Determination of the pressure at which MgZn4O5 (R3m) attains a prescribed mean nearest-neighbour distance

For MgZn4O5 (R3m), the pressure is sought at which the mean nearest-neighbour distance amounts to 1.9602 Å, with a tolerance of 0.0040 Å. Calculations with PBEsol in VASP 6.6.1 serve to find it. The settings open to calculation are restricted to 0, 5, 10 and 20 GPa.

A value of 1.9314 Å results from the first run, at 10 GPa. Because the current result is too low and pressure usually brings the atoms closer together, the search proceeds to 0 GPa. The value found there is 1.9719 Å. A linear estimate from the last two runs places the target at about 2.9 GPa. The run is therefore made at 5 GPa, the nearest available setting, and yields 1.9502 Å. The search ends without a setting that satisfies the tolerance. The target of 1.9602 Å is enclosed by the results for 0 GPa and 5 GPa, two neighbouring settings, and the smaller deviation is found at 5 GPa, where the value is 1.9502 Å. Linear interpolation places the target at about 2.7 GPa.